Mean nearest-neighbour distance across crystals that contain zirconium

Which of 11 crystals that contain zirconium has a mean nearest-neighbour distance of 2.125 Å, within 0.030 Å? Candidates are calculated one at a time with PET-OMat-S in UPET.

The mean atomic mass of each candidate is already known and is listed below.

\begin{tabular}{lrr}
\hline
candidate & structure & mean atomic mass (u) \\
\hline
ZrNb2Pb3O9 & Cmmm & 69.5 \\
Li4Zr3Ti & I4mm & 43.7 \\
ZrMoC2 & P-6m2 & 52.8 \\
ZrHfV4 & Pmma & 78.9 \\
Zr4H5 & P-42m & 41.1 \\
ZrSnTe4 & Cmmm & 120.1 \\
ZrHf2Ti5N4 & Amm2 & 62.0 \\
ZrWSi2 & P-6m2 & 82.8 \\
ZrSiO4 & I-4m2 & 30.6 \\
ZrHfC & Pmn2\_1 & 93.9 \\
Zr2TiTaN4 & P4/mmm & 58.4 \\
\hline
\end{tabular}

Among crystals that contain zirconium, a higher mean atomic mass has mostly gone with a larger mean nearest-neighbour distance in earlier results, so the choice is made with that in mind.

The search starts with ZrNb2Pb3O9, whose mean nearest-neighbour distance comes out at 2.221 Å. The result lies above the target, so the search moves to a lower mean atomic mass. ZrHf2Ti5N4, at 62.0 u, gives 2.123 Å. That matches the target within tolerance, and the search ends with this crystal.